Setting the biaxial strain in the (0001) plane to obtain a given band gap for Na2TaNbO6 (R3)

Calculations with PBE in the unnamed plane-wave code locate the biaxial strain in the (0001) plane at which the band gap of Na2TaNbO6 (R3) comes to 2.81 eV, accepting a deviation of 0.02 eV. We compute this quantity only at -3, -1.5, 0, +1.5 and +3 %.

The search begins at +3 %, which yields 2.65 eV. The search starts at one end of the range, where the value turns out too low. The remaining settings all lie on one side, and the run with 0 % returns 2.80 eV. This result lies within the tolerance, and the search ends.